The question here is which of 10 films with (11-20) faces has a surface energy of 1.490 J/m², within 0.100 J/m². The surface energy is calculated for one candidate at a time with PBE in the unnamed code.

From earlier calculations, the mean nearest-neighbour distance is available for every candidate. These values appear in the table that follows.

| candidate | crystal structure | film | mean nearest-neighbour distance (Å) |
|---|---|---|---|
| Nb2WCN2(11-20) | P3m1 | 5.9 Å | 2.0998 |
| Nb2CN(11-20) | R-3m | 9.5 Å | 2.1092 |
| GaIn4Sb5(11-20) | R3m | 4.6 Å | 2.7743 |
| CdSe(11-20) | NiAs type | 4.1 Å | 2.7768 |
| InCu2Sb(11-20) | P-6m2 | 8.4 Å | 2.6067 |
| Ga5As4P(11-20) | R3m | 4.0 Å | 2.3946 |
| ZrHfNbN3(11-20) | P3m1 | 9.6 Å | 2.1428 |
| TiAl4(11-20) | R-3m | 7.3 Å | 2.7483 |
| Hf3NbC4(11-20) | R-3m | 6.5 Å | 2.1367 |
| TaMoCN(11-20) | P3m1 | 7.3 Å | 2.0926 |

For films with (11-20) faces, earlier results indicate that a larger mean nearest-neighbour distance usually comes with a lower surface energy. The search uses this as a guide.

With CdSe(11-20) as the first candidate, the result is 0.057 J/m². Too low a result points to a smaller mean nearest-neighbour distance, and Ga5As4P(11-20), at 2.3946 Å, is calculated next, yielding 0.449 J/m². With the value too low, Nb2WCN2(11-20) follows, having a smaller mean nearest-neighbour distance of 2.0998 Å. It gives 2.991 J/m². Too high a result points to a larger mean nearest-neighbour distance, and ZrHfNbN3(11-20), at 2.1428 Å, is calculated next, yielding 2.345 J/m². Taken together, the four runs narrow the expected mean nearest-neighbour distance of the wanted crystal to the range between 2.1428 Å and 2.3946 Å, with 1.490 J/m² as the aim. None of the candidates not yet tried lies in that range, so the search stops here. The closest value obtained was 2.345 J/m², for ZrHfNbN3(11-20).